In search of the right pressure: the volume per atom of TiSi2O6 (C2)

For TiSi2O6 (C2), I searched for the pressure that sets its volume per atom to 12.868 Å³, within 0.200 Å³, using PBE in Quantum ESPRESSO. The settings available to me were limited to 0, 2.5, 5, 7.5 and 10 GPa.

At 0 GPa, the result is 15.314 Å³. So far the value was too high. It is well established that pressure lowers the volume per atom, so the next setting to try was 5 GPa, and it gave 12.956 Å³. Since this is within the tolerance, there was no need for another run.